Tuning the maximum zone-centre vibration frequency of ZrCl2 (single layer) by share of Cl replaced by F

This brief looks for the share of Cl replaced by F at which ZrCl2 (single layer) has a maximum zone-centre vibration frequency of 524 cm⁻¹, to within 8 cm⁻¹. The calculations use PBEsol and are run with Quantum ESPRESSO. For reference, the available settings are 0, 33.3, 66.7, 83.3 and 100 %, and no others.

At 83.3 %, the first calculation yields 492 cm⁻¹.
That lies too low. To see how the value responds, a second run follows at 33.3 %, giving 412 cm⁻¹.
The last step went the wrong way, so the next run is at 100 %, on the other side. It gives 521 cm⁻¹.
That is close enough to the target of 524 cm⁻¹, and the search stops here.